## Share of As replaced by P needed for a given maximum zone-centre vibration frequency in CdSnAs2 (I-42d)

We look for the share of As replaced by P that brings the maximum zone-centre vibration frequency of CdSnAs2 (I-42d) to 212.0 cm⁻¹, within 6.0 cm⁻¹, using PBE calculations in the unnamed plane-wave code. Only the settings 0, 25, 50, 75 and 100 % are available for runs.

The first run, at 50 %, gives 303.8 cm⁻¹.
This is too high, and one run does not show which way to go. A second run at 0 % gives 212.2 cm⁻¹.
This matches the target of 212.0 cm⁻¹ within the tolerance, so the search ends after two runs.